This search covers 14 films with (110) faces. The goal is an ionisation energy of 2.42 eV, within 0.10 eV. Candidates are calculated one at a time with PBE in CP2K 2026.2. These calculations start from structures relaxed with PBEsol. The band gap of each candidate was calculated earlier. The next table gives these values.

```
candidate      crystal structure                    film  band gap (eV)
InCuSe2(110)               I-42d                   6.1 Å          0.667
TaCrO4(110)               I4_1md                   7.0 Å          1.043
YSc4InN6(110)                  –  9 Å, In at the surface          0.464
Zn2SiO4(110)               I-42d                   9.9 Å          2.264
AlN(110)               rock salt                  15.7 Å          1.268
InP(110)             zinc blende                   4.2 Å          1.796
Si2N2O(110)               Cmc2_1                  18.8 Å          3.999
Sc2Si2O7(110)               C2/m                  10.2 Å          4.185
GaInP2(110)                I-42d                   4.0 Å          1.846
HfTiO4(110)               I4_1md                   7.1 Å          2.587
LaH3(110)                  Fm-3m                  11.7 Å          0.343
HgS(110)             zinc blende                   8.3 Å          0.771
KInS2(110)                 I-42d                   5.1 Å          2.775
In2Si2O7(110)               C2/m                  10.4 Å          2.362
```

Among films with (110) faces, a larger band gap mostly goes with a higher ionisation energy. This is known from earlier results. It guides the choice of candidates. HgS(110) is calculated first. Its ionisation energy is 5.54 eV. This is too high. So we pick a crystal with a smaller band gap: LaH3(110), with 0.343 eV. It gives 2.44 eV. With 2.44 eV, LaH3(110) hits the target. The search ends after two runs.